# The band gap of Mg5Cd2O7 (C2/m) as a function of biaxial strain in the (001) plane

Goal: a band gap of 3.15 eV for Mg5Cd2O7 (C2/m), within 0.01 eV, by choice of biaxial strain in the (001) plane. The runs are done with HSE06 in the unnamed code. The geometries used here come from earlier relaxations with PBEsol. The calculations can be set up for the following settings and no others: -3, -2, -1 and 0 %.

Starting at -2 % gives 3.29 eV. Too high, but a single point does not tell the direction. The second run, at -3 %, gives 3.34 eV.

Fitting a straight line to the last two results puts the target near +0.8 %. The run at 0 %, the nearest setting, gives 3.15 eV. The value is close enough to the target, so the search ends after three runs.